The question is at which pressure the change in volume per atom of PdPtTe2 (P-3m1) reaches -1.505 %, within 0.200 %. Calculations with SevenNet-0 in SevenNet answer it. Each run must use one of the settings 1, 2, 3 and 4 GPa.

The first run, at 4 GPa, gives -3.616 %.
The opening run used the extreme setting at one end. Its value lay below the target. The remaining candidates all lie on one side of it. Of these, 3 GPa comes next. It yields -2.692 %.
A straight line through the two latest points reaches the target at roughly 1.7 GPa. The setting 2 GPa comes closest. The run there gives -1.844 %.
The last step went the right way but not far enough. The next run is further on, at 1 GPa. It gives -0.955 %.
The settings 1 GPa and 2 GPa are neighbours among those available. The target of -1.505 % lies between their results. Neither result is within the tolerance. The closer of the two is 2 GPa, with -1.844 %. A straight line between the two results reaches the target at about 1.6 GPa.